I look among 9 crystals that contain gallium for one with a mean nearest-neighbour distance of 2.518 Å, to within 0.020 Å. Each candidate is calculated in turn with PBEsol in GPAW.

Known mean atomic mass of each candidate:

\begin{tabular}{lrr}
\hline
candidate & structure & mean atomic mass (u) \\
\hline
GaIn4Te5 & C2/m & 117 \\
Ga3AlAs4 & Pm & 67 \\
AlGa & CsCl type & 48 \\
AlGa3SbAs3 & P3m1 & 73 \\
GaB2P3 & Cmc2\_1 & 31 \\
LiGaPd2 & Heusler & 72 \\
AlGaSb4As6 & P3m1 & 86 \\
Al5GaIn2As8 & Imm2 & 65 \\
GaAlP2 & R3m & 40 \\
\hline
\end{tabular}

My choice follows earlier results for crystals that contain gallium, in which a higher mean atomic mass mostly came with a larger mean nearest-neighbour distance. I start with GaIn4Te5: 3.013 Å. Since the value is too high, I pick Ga3AlAs4, whose mean atomic mass is lower at 67 u. Result: 2.459 Å. The linear estimate from the last two results is a mean atomic mass of roughly 72 u. The closest remaining candidate is LiGaPd2, at 72 u. Result: 2.590 Å. Stopping the search. The rule I followed, together with the results so far, points to a mean atomic mass between 67 u and 72 u for the crystal I am after. I have no untried candidate in that window. Of everything I computed, Ga3AlAs4 came closest, at 2.459 Å.